Using PBEsol in VASP 6.6.1, we look for the biaxial strain in the (10-10) plane at which the Fermi velocity of FeNiTe2 (P-3m1) comes to 3.18 ×10⁵ m/s, with a tolerance of 0.01 ×10⁵ m/s. We can only run the calculations at -4.5, -3, -1.5 and 0 %.

We begin with a run at 0 %, which gives 3.02 ×10⁵ m/s.

I start at one end of the range, and the result falls short. This leaves settings on one side only. With -3 %, the value becomes 3.18 ×10⁵ m/s. Since the value is within the tolerance, the search ends.